The aim is the biaxial strain in its plane that brings the band gap of WMo2S6 (single layer) to 1.10 eV, within 0.03 eV. Calculations with RPBE+SOC in GPAW answer this. Structural relaxation was carried out beforehand with PBE. Runs exist for 0, +1.2, +2.4 and +3.6 % and for no other setting.

We start at +3.6 %, which gives 0.85 eV. With the first run at an end of the range and its value too low, the remaining candidates all lie on one side. +2.4 % comes next and yields 1.08 eV. The target of 1.10 eV is thus met within tolerance, after two runs.